This search looks for the share of Si replaced by Ga that gives Si4GeC3 (P-43m) a lattice parameter a of 4.709 Å, within 0.002 Å. All runs use PBE in VASP 6.6.1. The choice is limited to 0, 6.25, 12.5 and 25 %. Runs at other settings are not possible.

The first run is at 25 %. It gives 4.733 Å. Run one was at an extreme setting. The value was above the target. Only one direction is left to search. 12.5 % was tried next. Result: 4.709 Å. The target was 4.709 Å. This result is within the tolerance. No further runs are needed.